**Screening point defects in crystals that contain oxygen by change in volume per atom**

Among 9 point defects in crystals that contain oxygen, which has a change in volume per atom of 1.7 %? We accept a deviation of 0.1 %. The change in volume per atom comes from PBEsol calculations in the unnamed code, one candidate at a time.

Earlier calculations give the distance to the site's neighbours of each candidate:

\begin{tabular}{lrrr}
\hline
candidate & crystal structure & defect & mean distance to neighbours (Å) \\
\hline
TaGa2SbO8 & Cmmm & Sn-doped, cell of 48 atoms & 2.056 \\
VO2 & P4\_2/mnm & C-doped, cell of 24 atoms & 1.885 \\
K2Ag2SiGeO6 & C2 & Zn-doped, cell of 36 atoms & 1.860 \\
SnSiO4 & Cmmm & 3.12\% N & 2.054 \\
CaCu2O3 & Pmmn & 16.7\% H & 1.625 \\
BaSrHf2O6 & Imm2 & 16.7\% F & 2.226 \\
MgZnO2 & R-3m & 12.5\% Au, −1.5\% biaxial strain in the (0001) plane & 2.281 \\
ScTaO4 & Pnc2 & La-doped, cell of 24 atoms & 2.351 \\
BaNiO3 & P6\_3mc & Cu-doped, cell of 30 atoms & 1.928 \\
\hline
\end{tabular}

Among point defects in crystals that contain oxygen, those with a larger distance to the site's neighbours mostly have a larger change in volume per atom, according to earlier results. The search follows this.

The first calculation, for La-doped ScTaO4, gives a change in volume per atom of 4.7 %. The result exceeds the target, so a smaller distance to the site's neighbours is needed. Sn-doped TaGa2SbO8 has 2.056 Å and gives 1.8 %. That matches the target of 1.7 %. The search ends here.